Which of 9 films that contain arsenic has an electron affinity of 4.395 eV, within 0.020 eV? We calculate the electron affinity with PBEsol in VASP, one candidate after another. For the structures, we rely on a prior relaxation with LDA.

Earlier calculations give the band gap of each candidate, as the following table lists.

```
candidate,crystal structure,film,band gap (eV)
AlInSbAs(11-20),P3m1,6.4 Å,0.385
ZnGeAs2(110),–,"8 Å, As at the surface",0.318
AlB3As2P2(11-20),R3m,8.5 Å,0.317
AlIn3As4(010),Cm,10.5 Å,0.755
AlGaInAs3(11-20),P3m1,8.1 Å,1.021
Ga2InAs3(100),Imm2,6.1 Å,0.198
Al2SbAs(11-20),R3m,18.7 Å,0.461
Zn2AsBr(11-20),R3m,10.1 Å,0.788
In3As2P(100),C2,18.9 Å,0.587
```

Earlier results establish a rule that holds for films that contain arsenic: as the band gap rises, the electron affinity mostly falls. This rule steers the search.

The first candidate is AlInSbAs(11-20), and its electron affinity comes out as 4.596 eV.

We continue with In3As2P(100), whose band gap is larger at 0.587 eV, because the last result is too high. This yields 4.330 eV.

A straight line through the last two results puts the target at a band gap of about 0.538 eV. Of the remaining candidates, Al2SbAs(11-20) comes closest, with 0.461 eV, and gives 4.405 eV.

The value lies within the tolerance, so this is the crystal in question and no further candidates need checking.